## Which share of Ga replaced by Al gives Ga4In4Se5S3 (Pm) the wanted formation energy

I looked for the share of Ga replaced by Al that brings the formation energy of Ga4In4Se5S3 (Pm) to −0.613 eV/atom, within 0.002 eV/atom, using PBE+D3(BJ) in VASP 6.6.1 and trying one setting after another. I should add that I can only run the calculations at 0, 25, 50, 75 and 100 % and at nothing in between.

The first run, at 0 %, gave −0.544 eV/atom. With the first run at the very end of the range and its value too high, there was just one direction left to go. 50 % came next and gave −0.592 eV/atom.

A linear estimate from the last two runs gives roughly 72 %, and since 75 % is the nearest available setting, I ran that and obtained −0.610 eV/atom. Since the last step helped but did not go far enough, I pushed on to 100 %, where the result was −0.614 eV/atom. Since this lies within the tolerance, the search was complete after four runs.